**Young's modulus as a selection criterion within crystals that contain oxygen**

We searched 11 crystals that contain oxygen for one with a Young's modulus of 88.9 GPa, to within 7.0 GPa. Candidates were calculated one after the other with optB86b-vdW in VASP.

For each candidate, the volume per atom is already known from earlier calculations, as listed below.

| candidate | structure | volume per atom (Å³) |
|---|---|---|
| Mg3ZnO4 | P4/mmm | 9.554 |
| BaSnO3 | cubic perovskite | 14.259 |
| ZnO | rock salt | 9.955 |
| Mg3ZnO4 | Cmmm | 9.542 |
| MgZnO2 | P3m1 | 12.031 |
| MgO | wurtzite | 11.948 |
| Sr3SnO | Pm-3m | 26.910 |
| Ca3SnO | Pm-3m | 22.033 |
| MgO | rock salt | 9.402 |
| Ba2TiSnO6 | Fm-3m | 13.477 |
| ZnO | wurtzite | 12.095 |

The choice is guided by earlier results for crystals that contain oxygen: those with a larger volume per atom mostly have a lower Young's modulus.

Starting with Ba2TiSnO6, we obtain a Young's modulus of 253.0 GPa. This is too high, so the next candidate should have a larger volume per atom. We chose Ca3SnO, with a volume per atom of 22.033 Å³, which gives 118.2 GPa. The value lies above the target. A crystal with a larger volume per atom is therefore next: Sr3SnO, whose volume per atom is 26.910 Å³. It gives 92.9 GPa. The search is complete: this is the crystal being looked for.